The question here is which of 11 crystals that contain boron has a volume per atom of 17.1 Å³, within 0.6 Å³. I calculated the volume per atom for one candidate at a time with PET-OMat-S in UPET. The mean atomic mass of each candidate is already known and is listed below.

| candidate | mean atomic mass (u) |
|---|---|
| Li4GaBSb2 (R-3m) | 44 |
| AlIn2BAs4 (P3m1) | 71 |
| B3P2N (Imm2) | 18 |
| Zr6SiSnB (P-62c) | 78 |
| InB3N4 (P-43m) | 25 |
| B3PN2 (I-4m2) | 15 |
| CsB2C6 (Amm2) | 25 |
| InAgAuBSe4 (I-4) | 93 |
| TmNi2B2C (I4/mmm) | 53 |
| In5BSbAs4P (Pm) | 86 |
| FeCoB2 (Pbcm) | 34 |

The choice was guided by earlier results for crystals that contain boron, in which a higher mean atomic mass mostly came with a larger volume per atom.

1. A first calculation for B3P2N gave 9.7 Å³.
2. With the result too low, a higher mean atomic mass was called for, and Li4GaBSb2 (44 u) came next, giving 17.3 Å³.

That places the crystal within the tolerance, and the search among the candidates ended there.